One candidate at a time, calculations with PET-OMat-S in UPET 0.3.1 determine the minimum optical phonon frequency until one of 12 crystals of space group P3m1 gives 13.30 cm⁻¹ within 3.00 cm⁻¹. Earlier calculations give the bulk modulus of each candidate, as the following table lists.

| candidate | bulk modulus (GPa) |
|---|---|
| Mn5Co9 | 70.85 |
| InSbAsN | 59.95 |
| Al4GaInSb6 | 44.99 |
| CdHg4S5 | 50.56 |
| Mn3CuAg2 | 84.14 |
| TiTaC | 182.41 |
| MgCdHgS3 | 52.74 |
| InAgAuPd | 87.78 |
| Co10NiPd | 160.77 |
| Co2NCl | 85.18 |
| Cd3Hg3Te5Se | 34.06 |
| Ta2NbVSi2 | 159.11 |

In earlier results for crystals of space group P3m1, the minimum optical phonon frequency is mostly higher when the bulk modulus is higher. The candidates are chosen with this in mind. The first candidate is Co2NCl. Its minimum optical phonon frequency is 85.77 cm⁻¹. The result exceeds the target. The search moves to a lower bulk modulus and takes Al4GaInSb6 (44.99 GPa), which gives 26.42 cm⁻¹. The last two results, joined by a straight line, point to a bulk modulus of about 36.11 GPa. Cd3Hg3Te5Se (34.06 GPa) lies nearest and gives 16.08 cm⁻¹. Cd3Hg3Te5Se meets the target with 16.08 cm⁻¹, after three runs.